# Shear strain between [001] and [010] as a means of setting the mean nearest-neighbour distance of InSb3Te6 (Cm)

At which shear strain between [001] and [010] does the mean nearest-neighbour distance of InSb3Te6 (Cm) attain 2.9837 Å, within a tolerance of 0.0010 Å? This question is addressed by r2SCAN+D3(BJ) calculations in VASP. The set of settings at which runs were possible comprises 0, +1.8, +3.6 and +5.4 % and no others.

The search starts at +3.6 % and returns 2.9681 Å.

The result falls short of the target. As the direction of the dependence is not yet known, a further run at 0 % is performed, yielding 2.9833 Å.

The value thus meets the target of 2.9837 Å within the stated tolerance, and the search ends here after two runs.